**Screening crystals of space group P-4m2 by band gap**

One at a time, 13 crystals of space group P-4m2 are calculated with AM05 in VASP 6.6.1 until one shows a band gap of 1.06 eV, within 0.04 eV. Listed below is the formation energy of each candidate, taken from earlier calculations.

| candidate | formation energy (eV/atom) |
|---|---|
| HfSnC2 | 0.348 |
| SiGe3 | 0.016 |
| Ga2AsP | -0.362 |
| Ga3BP2N2 | -0.304 |
| Nb5VSn2 | -0.186 |
| Ga3CuP2S2 | -0.469 |
| HfMoC2 | 0.100 |
| NbV5Sn2 | -0.112 |
| Al3BP2N2 | -0.712 |
| In3BP2N2 | 0.074 |
| Ga3CuP2Se2 | -0.429 |
| Al2AsP | -0.459 |
| Ge3Sn | 0.039 |

Earlier results for crystals of space group P-4m2 show that those with a higher formation energy mostly have a smaller band gap, which guides the choice among these candidates.

Calculated first, Al2AsP gives 1.18 eV. Next, because the value is too high, comes Ga2AsP, whose formation energy of -0.362 eV/atom is higher. Its result is 1.09 eV. The crystal thus meets the target within the tolerance, and the search ended.